## Finding a target mean nearest-neighbour distance among crystals of space group Pm

Calculations with vdW-DF-C09 in SIESTA 5.4.2, done one candidate at a time, were used to find which of 14 crystals of space group Pm has a mean nearest-neighbour distance of 2.61 Å, within 0.04 Å. Known beforehand for each candidate is its mean atomic mass:

```
candidate     mean atomic mass (u)
Pd3PtIr2Ge3                  124.1
Sn4Se3S                       93.0
HfGe5N8                       46.7
Sr4Ca4Ge3Sn                   70.6
Pd3Pt2IrGe3                  124.4
TaNb2AsO10                    43.0
Al3In3Co2Ag2                  75.9
Hf2WSiO8                      58.1
WAsI                         128.6
Ta3VS10                       65.3
Ge3Sn3N8                      49.0
LuVS6                         52.3
NiPtIr2Si4                    93.8
ScNbP2Br2                     59.9
```

Previous results for crystals of space group Pm say that a higher mean atomic mass mostly means a larger mean nearest-neighbour distance, at least within this group. The search relies on that. Hf2WSiO8 first: 1.93 Å. Below target, so the next candidate has a higher mean atomic mass: Pd3PtIr2Ge3 at 124.1 u. It gives 2.49 Å. Since the value is too low, a higher mean atomic mass is needed. WAsI, with 128.6 u, gives 2.67 Å. Too high, so next a crystal with a lower mean atomic mass: Pd3Pt2IrGe3 (124.4 u), which gives 2.51 Å. Result after four runs: no hit. Based on the values so far and the search rule, the crystal being sought should have a mean atomic mass between 124.4 u and 128.6 u, but none of the untried candidates falls in that range. Closest was WAsI at 2.67 Å.